At which biaxial strain in the (0001) plane does the volume per atom of ZnO (wurtzite) come to 12.047 Å³, within 0.020 Å³? We answer this with PBEsol calculations in Quantum ESPRESSO. Runs are possible only at 0, +1.2, +2.4 and +3.6 %.

Run 1 at 0 % gives 11.791 Å³. So far the result is too low, and stretching a crystal usually gives it more volume. The search therefore moves to +1.2 %, giving 11.924 Å³. The last two runs, joined by a straight line, point to about +2.3 %. The nearest setting available is +2.4 %, which gives 12.042 Å³. The run at +2.4 % gives 12.042 Å³, which meets the target. The search ends after three runs.